# Searching crystals of space group Cm for a given band gap

Which of 14 crystals of space group Cm has a band gap of 2.96 eV, within 0.10 eV? Candidates are calculated one at a time, using PBE in CP2K. Before these calculations, each structure was relaxed with r2SCAN. The mean atomic mass of all candidates is already at hand:

\begin{tabular}{lr}
\hline
candidate & mean atomic mass (u) \\
\hline
Hf5SN5O & 84 \\
Mg2Zn3CdO6 & 38 \\
ScAlO3 & 24 \\
MgZrO3 & 33 \\
TaNbW2As8 & 103 \\
Sc3Al2InN6 & 32 \\
Ta3Si4Ge2C5 & 61 \\
Al5In2As6P & 60 \\
LaLu5Al2O12 & 63 \\
ZrNb2MoN4 & 54 \\
Nb3W3C5 & 81 \\
GaB5Sb6 & 71 \\
HfTi3VN5 & 44 \\
Al6SbAs3P2 & 48 \\
\hline
\end{tabular}

The choice is guided by earlier results for crystals of space group Cm. There, a higher mean atomic mass usually means a smaller band gap. The first candidate is ZrNb2MoN4. Its band gap comes out at 0.00 eV. The result is too low. Next is ScAlO3, with a lower mean atomic mass (24 u). It gives 2.98 eV. The result matches 2.96 eV. This crystal is the answer.